# Finding the biaxial strain in the (010) plane that gives Cd2TeS (Cm) a target density

The study seeks the biaxial strain in the (010) plane at which Cd2TeS (Cm) has a density of 5.281 g/cm³, within 0.010 g/cm³. We run r2SCAN in VASP 6.6.1 to find it. Runs are available at 0, +1, +2 and +3 % and at no other setting.

The search begins at +2 %, which gives 5.204 g/cm³. With the value too low, the study turns to the side that the physics favours, because stretching a crystal usually lowers its density. It runs 0 % and obtains 5.318 g/cm³. The linear estimate from the last two runs points to about +0.6 %, so we run at +1 %, the closest available setting. It yields 5.261 g/cm³. Between 0 % and +1 %, two adjacent settings, the result passes through 5.281 g/cm³. Neither setting comes within the tolerance, and the search ends here. +1 % lies closest with 5.261 g/cm³. A straight line through both results meets the target at about +0.6 %.

The table below lists every run described above, in the order we carry them out.

| strain (%) | density (g/cm³) |
|---|---|
| 2 | 5.204 |
| 0 | 5.318 |
| 1 | 5.261 |